Volume per atom of AlIn5P6 (P-4m2) as a function of pressure

The search described here concerns the pressure at which the volume per atom of AlIn5P6 (P-4m2) attains 23.513 Å³, allowing a deviation of 0.090 Å³. It relies on calculations with PET-OMAD-S, run in UPET. The set of permitted settings comprises 0, 1.5, 3 and 6 GPa and nothing beyond these.

At 0 GPa, the first run produces a value of 24.486 Å³. The result so far is too high. The relation that pressure lowers the volume per atom determines the side on which the search continues, and the calculation at 1.5 GPa yields 23.978 Å³.

A straight line fitted to the last two values meets the target at approximately 2.9 GPa. The run at 3 GPa, the setting closest to this estimate, returns 23.523 Å³. The target is thereby reached within the tolerance, and the search closes after three runs.

The table that follows lists each run in the order in which it was made.

```
pressure (GPa)  volume per atom (Å³)
0                             24.486
1.5                           23.978
3                             23.523
```